Si (diamond): the pressure that gives a mean nearest-neighbour distance of 2.339 Å within 0.003 Å is sought. Each run uses spline MEAM in LAMMPS 22 Jul 2025. Only 0, 1.5, 3, 4.5 and 6 GPa are open for calculation.

The starting run, at 0 GPa, yields 2.352 Å. Current result: too high. Because pressure usually brings the atoms closer together, 3 GPa is the setting to try next. The run gives 2.326 Å. The last two runs put the target at about 1.5 GPa on a straight line. The closest setting, 1.5 GPa, gives 2.339 Å. Done: 2.339 Å at 1.5 GPa. Three runs in all.